The aim is to find the biaxial strain in the (0001) plane at which the maximum zone-centre phonon frequency without LO shift of NaScO2 (R-3m) reaches 500 cm⁻¹, within 2 cm⁻¹. Calculations with PBEsol in VASP answer this. Only the settings 0, +1.5, +3 and +4.5 % were available for the runs.

The first run, at 0 %, gives 528 cm⁻¹.

Since the first setting lies at one end of the range, a result that is too high leaves only one side open. The search moves to +3 %. This run gives 500 cm⁻¹. The result is within the tolerance. No further runs are needed.